Question: which of 9 films that contain selenium has an electron affinity of 3.87 eV, within 0.04 eV? The electron affinity is calculated with HSE06@PBE in GPAW 26.7.0, one candidate at a time. Structures come from an earlier relaxation with PBE.

The band gap of every candidate is known from earlier calculations and listed below.

```
candidate,crystal structure,film,band gap (eV)
Cd2TeSe(11-20),R3m,6.8 Å,2.07
MgZnSeS(11-20),P3m1,16.1 Å,3.13
Cd3TeSeS(010),Imm2,11.1 Å,1.71
In2Se3(100),Imm2,10.4 Å,1.95
BaSeS(010),Cc,9.8 Å,2.18
HgSe(10-10),P3_221,8.7 Å,1.79
Bi2Se3(100),Pnma,11.7 Å,1.55
MgSe(110),rock salt,3.9 Å,2.61
Zn2SeS(11-20),R3m,7.9 Å,3.12
```

For films that contain selenium, earlier results suggest that the electron affinity is mostly smaller where the band gap is larger, so the choice follows the band gap.

First up is In2Se3(100), at 4.34 eV. This is too high. The next candidate should have a larger band gap. MgSe(110), at 2.61 eV, gives 3.34 eV. A straight line through the last two results puts the target at a band gap of about 2.26 eV. Of those left, BaSeS(010) comes nearest (2.18 eV) and gives 2.79 eV. The result for BaSeS(010) moved away from the target, against the rule of thumb, so band gap is not all that counts. The search goes on. Since the result falls short of the target, the next candidate is chosen with a smaller band gap. This is Cd2TeSe(11-20), with a band gap of 2.07 eV, and its calculation yields 3.87 eV. With this result the search has found its crystal, after four runs.